Tuning the density of W4TeS7 (Cm) by strain along [100] under uniaxial stress

For W4TeS7 (Cm), the strain along [100] under uniaxial stress is sought at which the density equals 7.875 g/cm³ to within 0.007 g/cm³. The runs use PET-MAD-S 1.6+D3(BJ) in UPET. Calculations can be done at -1.6, -0.8, 0, +0.8 and +1.6 % and at no other setting.

The first run, at +1.6 %, gives 7.827 g/cm³. It is known that stretching a crystal usually lowers its density. With the current value too low, the search continues at 0 %, which yields 7.894 g/cm³. By a linear estimate from the last two runs, the target lies at about +0.45 %. The next run is at +0.8 %, the nearest available setting, and gives 7.861 g/cm³. The neighbouring settings 0 % and +0.8 % give results on either side of 7.875 g/cm³, but neither lies within the tolerance. The closer of the two is +0.8 %, with 7.861 g/cm³. A straight line between the two results reaches 7.875 g/cm³ at about +0.46 %.